The density of CaTi2PbO6 (P4/mmm) depends on the pressure. Runs with PBE in Quantum ESPRESSO 7.5 are used to find where it comes to 6.17 g/cm³, within 0.01 g/cm³. Runs can only be done at 0, 1.5, 3 and 4.5 GPa. Nothing in between is available.

At 0 GPa, the first calculation yields 6.03 g/cm³. We know that pressure raises the density. With the value so far too low, the next setting to try is 1.5 GPa. It gives 6.08 g/cm³. From a linear estimate through the last two points, the target lies near 4.2 GPa. The closest available setting, 4.5 GPa, yields 6.18 g/cm³. This lies within the tolerance, and the search ends.